At which biaxial strain in the (001) plane does the density of states near the Fermi level of TaNbRu2 (P4/mmm) reach 0.880 states/eV per atom, within 0.004 states/eV per atom? This was determined with PBEsol calculations in Elk 10.4.9. Runs are restricted to 0, +0.75, +1.5 and +2.25 %.

Starting at 0 %, the calculation yields 0.870 states/eV per atom. Here the opening run sat at a limit of the range and came out too low. The search therefore turns to the remaining side, where +1.5 % gives 0.909 states/eV per atom. A run at +0.75 %, between 0 % and +1.5 %, whose results enclose the target, gives 0.880 states/eV per atom. The result meets the target of 0.880 states/eV per atom within the tolerance, which ends the search.

For reference, the runs discussed above are summarized below in chronological order.

| strain (%) | DOS within 0.2 eV of the Fermi level (states/eV per atom) |
|---|---|
| 0 | 0.870 |
| 1.5 | 0.909 |
| 0.75 | 0.880 |